Which of 8 films with (111) faces that contain cobalt has a surface energy of 2.318 J/m², within 0.020 J/m²? We calculate the surface energy one candidate at a time with EAM in LAMMPS. Earlier calculations give the mean nearest-neighbour distance of each candidate, listed below.

```json
[
  {"candidate": "Co3Ag(111)", "crystal structure": "Cu3Au type", "film": "8.5 Å", "mean nearest-neighbour distance (Å)": 2.5293},
  {"candidate": "Co(111)", "crystal structure": "fcc", "film": "8.1 Å", "mean nearest-neighbour distance (Å)": 2.4626},
  {"candidate": "Co3W(111)", "crystal structure": "Cu3Au type", "film": "6.2 Å", "mean nearest-neighbour distance (Å)": 2.5415},
  {"candidate": "TaCo3(111)", "crystal structure": "Cu3Au type", "film": "4.2 Å", "mean nearest-neighbour distance (Å)": 2.5097},
  {"candidate": "FeCo3(111)", "crystal structure": "Cu3Au type", "film": "6.0 Å", "mean nearest-neighbour distance (Å)": 2.4873},
  {"candidate": "Co3Au(111)", "crystal structure": "Cu3Au type", "film": "8.4 Å", "mean nearest-neighbour distance (Å)": 2.5542},
  {"candidate": "CoPd3(111)", "crystal structure": "Cu3Au type", "film": "8.9 Å", "mean nearest-neighbour distance (Å)": 2.6411},
  {"candidate": "Co3Cu(111)", "crystal structure": "Cu3Au type", "film": "8.2 Å", "mean nearest-neighbour distance (Å)": 2.4927}
]
```

Past results for films with (111) faces that contain cobalt point the way: a larger mean nearest-neighbour distance has mostly come with a lower surface energy, and the choice follows from that. We start with Co3Au(111), which gives a surface energy of 1.590 J/m². Too low a value calls for a smaller mean nearest-neighbour distance. The candidate Co(111), with 2.4626 Å, is calculated next and gives 2.307 J/m². That fits the target of 2.318 J/m², so this crystal is the answer.